The aim is to find the pressure that gives HgSnPb2 (Cm) a density of 11.99 g/cm³, within 0.06 g/cm³. This is worked out with a series of calculations using PBEsol in the unnamed plane-wave code. The possible settings are 0, 1.5, 3, 4.5 and 6 GPa. Runs at other values are not an option.

We start at 0 GPa and get 11.08 g/cm³.
With the current value too low, we can use a simple physical fact. Pressure raises the density. Following this, the search moves to 1.5 GPa and obtains 11.40 g/cm³.
The last two runs, joined by a straight line, reach the target at roughly 4.3 GPa. So the next run is at 4.5 GPa, the nearest setting available, giving 11.95 g/cm³.
That is within the tolerance, so the search ends here after three runs.

Here is the full list of runs, set out in the order in which they were made.

| pressure (GPa) | density (g/cm³) |
|---|---|
| 0 | 11.08 |
| 1.5 | 11.40 |
| 4.5 | 11.95 |